Volume per atom of Si3Sn6Pb (Cm) as a function of strain along [100] under uniaxial stress, and where it meets the target

The question here is at which strain along [100] under uniaxial stress the volume per atom of Si3Sn6Pb (Cm) reaches 29.624 Å³, within 0.040 Å³. I answered it with PBEsol calculations in VASP 6.6.1. Keep in mind that we can run it at -4.5, -3, -1.5 and 0 %, and at no other setting.

At -1.5 %, the first calculation gave 30.066 Å³.

Up to now the value is too high. It is known that stretching a crystal usually gives it more volume. Following that, the search moves on to -4.5 %, where the result is 29.599 Å³.

With 29.599 Å³ at -4.5 %, the target is met. In all, this took two runs.